**Screening crystals that contain phosphorus for a chosen value of the maximum zone-centre phonon frequency without LO shift**

Here the search runs over 11 crystals that contain phosphorus, seeking a maximum zone-centre phonon frequency without LO shift of 844 cm⁻¹ within 30 cm⁻¹. We compute one candidate at a time, with rev-vdW-DF2 in VASP. We already have the volume per atom for each candidate from previous calculations:

```
candidate  structure  volume per atom (Å³)
BSbP2          P-3m1                17.624
AlSnPS          P3m1                24.390
Al2PN           Amm2                15.178
BiP5              Cm                21.217
P2O3           Fd-3m                16.603
B2PN            Amm2                12.234
InPO3            R3m                11.922
AlB3PN3         Imm2                11.373
GePBr         P6_3mc                23.261
B6PN5          P-6m2                10.235
AlPS4           I222                24.095
```

For crystals that contain phosphorus, previous results suggest that the maximum zone-centre phonon frequency without LO shift is mostly lower where the volume per atom is larger. The choice is guided by this. We calculate GePBr first and obtain 337 cm⁻¹. That is too low, so next we take a crystal with a smaller volume per atom: BSbP2, whose volume per atom is 17.624 Å³. It gives 781 cm⁻¹. A linear estimate based on the last two results suggests a volume per atom of about 16.824 Å³. We therefore calculate P2O3, whose volume per atom of 16.603 Å³ is the nearest remaining, and find 859 cm⁻¹. So this crystal is the answer, matching 844 cm⁻¹ closely enough.